The task here is to find the biaxial strain in the (001) plane at which the density of NiCu (P4/mmm) comes to 9.832 g/cm³, within 0.009 g/cm³. We answer it by calculation with LDA in CP2K 2026.2. For this question the available settings are -2.4, -1.6, -0.8 and 0 %, and the answer must be drawn from among them.

We begin at 0 % and obtain 9.663 g/cm³. It helps here to recall that stretching a crystal usually lowers its density. The value obtained so far is too low, so the next run uses -0.8 %, on the side this indicates, and yields 9.715 g/cm³. A linear estimate from the last two runs places the target near -2.60 %. We take the nearest available setting, -2.4 %, and obtain 9.838 g/cm³. That is within the tolerance, and the search stops here.